## Which of the point defects in crystals that contain antimony meets a target change in volume per atom?

The aim is to identify, from 13 point defects in crystals that contain antimony, a crystal whose change in volume per atom equals 1.312 % with a tolerance of 0.200 %. Candidates are calculated one after another with PET-OMAD-S in UPET. Previously computed values of the distance to the site's neighbours are collected for all candidates in the following table.

```
candidate	crystal structure	defect	mean distance to neighbours (Å)
Al2GaInSbAs3	Pm	Te-doped, cell of 32 atoms	2.7285
AlGaIn2Sb3As	Amm2	Cd-doped, cell of 32 atoms	2.7336
Al4InSbAs4	Imm2	Zn-doped, cell of 30 atoms	2.5326
AlGaSbAs	P3m1	Cd-doped, cell of 48 atoms	2.6880
LaPtSb	half-Heusler	Sn-doped, cell of 24 atoms	2.9110
HgGeSb2	R3m	12.5% Si	2.4871
PtBiSb	R3	Pb-doped, cell of 24 atoms	2.8087
AlIn4Sb2P3	R3m	Te-doped, cell of 30 atoms	2.7758
YSb	rock salt	La-doped, cell of 32 atoms	3.1253
Cu3SbSe4	I-42m	8.33% Pb	2.8452
ZnSnSb2	I-42d	25% Al	2.6683
AlInSbAs	R3m	Ge-doped, cell of 28 atoms	2.6522
AlGa3Sb2As2	P-4m2	16.7% Zn	2.4617
```

Earlier results for point defects in crystals that contain antimony indicate that those with a larger distance to the site's neighbours mostly also have a larger change in volume per atom, and this trend guides the choice of candidates.

The first candidate, AlGa3Sb2As2 with 16.7% Zn, gives a change in volume per atom of -0.504 %. Since the result lies below the target, the next candidate should have a larger distance to the site's neighbours. The choice is Ge-doped AlInSbAs (2.6522 Å), giving 0.867 %. From a linear estimate through the last two points, the target should lie at a distance to the site's neighbours of approximately 2.7140 Å. We therefore calculate Te-doped Al2GaInSbAs3 (2.7285 Å), the nearest remaining candidate, obtaining 0.111 %. Contrary to expectation, Te-doped Al2GaInSbAs3 takes the result further from the target. The distance to the site's neighbours is thus not all that matters, and the search proceeds. Since the result lies below the target, the next candidate should have a larger distance to the site's neighbours. The choice is Pb-doped PtBiSb (2.8087 Å), giving 0.692 %. The last two results, joined by a straight line, point to a distance to the site's neighbours of about 2.8943 Å. Among the candidates left, Sn-doped LaPtSb is nearest, with 2.9110 Å, and gives 0.140 %. The result for Sn-doped LaPtSb moved away from the target, contrary to the rule of thumb, indicating that the distance to the site's neighbours alone does not determine the outcome. The search therefore continues. Since the result lies below the target, the next candidate should have a larger distance to the site's neighbours. The choice is La-doped YSb (3.1253 Å), giving 1.182 %. The target is reproduced within the tolerance, and this crystal is accordingly selected.